Calculations with PBEsol in VASP 6.6.1 are used to find the biaxial strain in the (0001) plane that gives CdSe (wurtzite) a mean nearest-neighbour distance of 2.6449 Å, with a tolerance of 0.0010 Å. Runs are available at -1.6, -0.8, 0, +0.8 and +1.6 % and at no intermediate or further settings.

The first run, at 0 %, gives 2.6363 Å. Because stretching a crystal usually moves its atoms apart, a value that is too low indicates which side to search. The next setting was +0.8 %, and the result was 2.6454 Å. With 2.6454 Å at +0.8 %, the target is met after two runs.